This record follows a search through 13 crystals that contain calcium for an effective hole mass of 2.033 mₑ, within 0.070 mₑ. Each candidate is calculated in turn with r2SCAN, using VASP 6.6.1. The band gap of each candidate is known from earlier calculations and is listed below.

| candidate | structure | band gap (eV) |
|---|---|---|
| Ca4As2Se | P-6m2 | 0.4 |
| Ca2NbBiO6 | I4/m | 2.3 |
| CaGe6N8 | Imm2 | 3.4 |
| CaMgSe2 | P4/mmm | 1.9 |
| Ca3HfTiO7 | I4mm | 2.2 |
| Ca3SnSe4 | Pmmm | 1.4 |
| SrCaPCl | P4/mmm | 0.4 |
| CaMg3Se4 | Pm-3m | 2.1 |
| CaMg2SbN | P4/mmm | 0.5 |
| CaSeO4 | I4_1/a | 4.3 |
| CaGaGeH | P3m1 | 0.7 |
| CaZn5O6 | P3m1 | 1.2 |
| CaO2 | I4/mmm | 3.5 |

In earlier results for crystals that contain calcium, the effective hole mass was mostly larger when the band gap was larger. The next candidate is chosen with this in mind.

First we calculate SrCaPCl, which gives 0.238 mₑ. The value lies below the target. The next candidate, CaMgSe2, has a larger band gap of 1.9 eV and yields 0.382 mₑ. Too low. Moving to a larger band gap, the search takes CaGe6N8, at 3.4 eV, which returns 1.513 mₑ. A straight line through the last two results puts the target at a band gap of about 4.1 eV. Of the remaining candidates, CaSeO4 comes nearest (4.3 eV), and it gives 6.104 mₑ. From a linear estimate based on the last two results, the target should lie at a band gap of roughly 3.5 eV. We take CaO2, whose band gap of 3.5 eV is nearest, and get 2.034 mₑ. This crystal meets the target of 2.033 mₑ, and the search stops after five runs.